Task: find the biaxial strain in the (110) plane at which Si (diamond) has a density of 2.336 g/cm³ (tolerance 0.006 g/cm³). Calculations are run with PBE in VASP. Runs are possible only at the following settings: -1.6, -0.8, 0, +0.8 and +1.6 %.

The first run is made at 0 %. Result: 2.282 g/cm³. The value so far is too low. Since stretching a crystal usually lowers its density, the next setting was taken on the side this indicates: -0.8 %, which gave 2.310 g/cm³. The linear estimate is about -1.54 %. Nearest setting: -1.6 %. Result: 2.337 g/cm³. The result lies within the tolerance of the target, so the search was ended after three runs.